# Looking through films that contain zinc for the right electron affinity

Target: an electron affinity of 3.89 eV, within 0.06 eV, among 11 films that contain zinc. Each candidate is calculated separately with HSE06 in VASP. Earlier calculations give the mean nearest-neighbour distance of every candidate, listed below.

\begin{tabular}{lrrr}
\hline
candidate & crystal structure & film & mean nearest-neighbour distance (Å) \\
\hline
SrZn2P2(11-20) & P-3m1 & 4.0 Å & 2.48 \\
Ta2ZnO6(100) & P4\_2/mnm & 9.5 Å & 1.90 \\
ZnInAgTe3(010) & Cm & 6.7 Å & 2.67 \\
MgZnSe2(110) & I-42d & 6.2 Å & 2.44 \\
ZnAlAsSe(11-20) & R3m & 8.0 Å & 2.41 \\
ZnHgS2(11-20) & R3m & 7.9 Å & 2.35 \\
CdZnS2(110) & I-42d & 6.0 Å & 2.33 \\
MgZn3Cd2S6(10-10) & P31m & 11.7 Å & 2.36 \\
SrZnAsF(100) & P4/nmm & 6.1 Å & 2.42 \\
ZnAlSbTe(11-20) & R3m & 4.3 Å & 2.60 \\
KZnP(11-20) & P6\_3/mmc & 8.1 Å & 2.57 \\
\hline
\end{tabular}

Among films that contain zinc, a larger mean nearest-neighbour distance has mostly gone with a smaller electron affinity in earlier results, so the search uses that as a guide.

Candidate 1 is SrZn2P2(11-20), with an electron affinity of 2.32 eV. The result is below the target, so the next candidate should have a smaller mean nearest-neighbour distance. Ta2ZnO6(100) has 1.90 Å and comes out at 3.86 eV. That matches the target of 3.89 eV, and the search is done after two runs.